### Search for a specific density among crystals that contain tungsten

Among 9 crystals that contain tungsten, I looked for one with a density of 14.23 g/cm³ (within 0.30 g/cm³), calculating candidates one by one with PBE in VASP. The candidates and their known mean atomic masses are as follows.

```
candidate         structure  mean atomic mass (u)
HfW2Te2              P4/mmm                160.27
W2SnN3               P6/mmm                 88.07
TiW3Te                Pm-3m                145.40
TiW3             Cu3Au type                149.85
HfWF3      cubic perovskite                 83.86
W3MoGe8              P4/mmm                102.38
WGe5                 P4/mmm                 91.17
Ta5W3                   P-1                182.03
WSiGe4                P-3m1                 83.74
```

As a guide, earlier results for crystals that contain tungsten suggest that a higher mean atomic mass usually goes with a higher density, and candidates are chosen on that basis.

The calculation for WSiGe4, the first candidate, gives 7.82 g/cm³. Since the result is below the target, I chose a crystal with a higher mean atomic mass, namely HfW2Te2 (160.27 u), which gave 11.63 g/cm³. Too low, so Ta5W3 was next, as its mean atomic mass of 182.03 u is higher. The result was 17.14 g/cm³. I have to report that the search did not turn up the crystal. From the data collected so far, and following the selection rule, its mean atomic mass ought to lie between 160.27 u and 182.03 u. No candidate that has not yet been tried sits in that window. For reference, the closest result was 11.63 g/cm³ for HfW2Te2.